## Matching a wanted ionisation energy within films with (110) faces

Which of 12 films with (110) faces has an ionisation energy of 5.449 eV, within 0.100 eV? The ionisation energy is calculated for one candidate at a time with PBE in GPAW 26.7.0. Before these calculations, the structures had been relaxed with a different method, PBEsol. Previous calculations have determined the band gap of each candidate. These values are collected in the table below.

| candidate | crystal structure | film | band gap (eV) |
|---|---|---|---|
| Na2PS3(110) | C2/m | 16.7 Å | 2.816 |
| LiF(110) | rock salt | 21.3 Å | 6.111 |
| ZrTiO4(110) | Pmc2_1 | 7.1 Å | 3.389 |
| GeSe2(110) | I-42d | 10.2 Å | 1.359 |
| TiO2(110) | P4_2/mnm | 13.0 Å | 2.128 |
| GaAgSe2(110) | I-42d | 8.4 Å | 1.451 |
| BC2N(110) | P222_1 | 12.8 Å | 0.346 |
| SnS2(110) | I-42d | 8.1 Å | 1.627 |
| CdSe(110) | rock salt | 4.0 Å | 0.888 |
| GaP(110) | zinc blende | 13.5 Å | 0.993 |
| In5Bi2Sb3(110) | – | 12 Å, Bi at the surface | 0.506 |
| GaAs(110) | zinc blende | 22.0 Å | 0.802 |

Previous results for films with (110) faces point to a common trend, in which candidates with a larger band gap mostly have a higher ionisation energy. This trend is used to pick the next candidate.

The search begins with TiO2(110), which gives 7.384 eV.

Because the value is too high, the search turns to BC2N(110), which has a smaller band gap (0.346 eV). The calculation gives 5.503 eV.

With this result inside the tolerance, the crystal is identified, and the workflow stops after two runs.